# The pressure at which In2Ge2O7 (C2/m) reaches a given band gap

At what pressure does the band gap of In2Ge2O7 (C2/m) come to 2.159 eV, within 0.040 eV? This is answered by calculations with PBE, carried out in GPAW. The settings covered by the runs are 0, 3, 6 and 12 GPa. No other settings can be checked with this data.

A first run is made at 0 GPa. It gives 1.759 eV. The first run used a setting at one end of the available range, and its value came out too low. Only settings on one side of it remain, so the next run uses 3 GPa. It gives 1.942 eV. Following a straight line through the two most recent runs, the target would be met at roughly 6.6 GPa. At 6 GPa, the nearest setting, the result is 2.090 eV. The direction was right, but the step was too short. The next run, at 12 GPa, gives 2.269 eV. No available setting gives a result close enough to 2.159 eV. The target lies between the results of two neighbouring settings, 6 GPa and 12 GPa, and neither is within the tolerance. 6 GPa comes closest, with 2.090 eV. On a straight line between the two results, the target falls at about 8.3 GPa.